At which share of O replaced by S does the density of Zn5CdO6 (P3m1) reach 6.191 g/cm³, give or take 0.080 g/cm³? Calculations with LDA in VASP 6.6.1 can answer that. The possible settings are 0, 33.3, 50, 83.3 and 100 %. Runs at other values are not an option.

The first run, at 83.3 %, gives 4.678 g/cm³. That is too low, and a single run does not show which way to go, so the next run is at 33.3 %. It gives 5.463 g/cm³. That was a step the right way, but not a big enough one. At 0 %, further along, the result is 6.142 g/cm³. With this result inside the tolerance, the search is complete after three runs.